Target lattice parameter a of VAl3 (I4/mmm) and the corresponding pressure

The task is to find the pressure at which the lattice parameter a of VAl3 (I4/mmm) reaches 3.71 Å, to within 0.01 Å. Calculations with PBEsol in the unnamed code are used to answer it. Only the settings 0, 3, 6 and 12 GPa are available for calculation.

A first calculation at 0 GPa yields 3.74 Å. The result stands too high, and pressure usually shortens the lattice parameters. On that basis 6 GPa is chosen next and gives 3.69 Å. A straight line through the last two runs reaches the target at about 3.6 GPa. The nearest available setting is 3 GPa, which gives 3.71 Å. This meets the target of 3.71 Å within tolerance. The search is complete after three runs.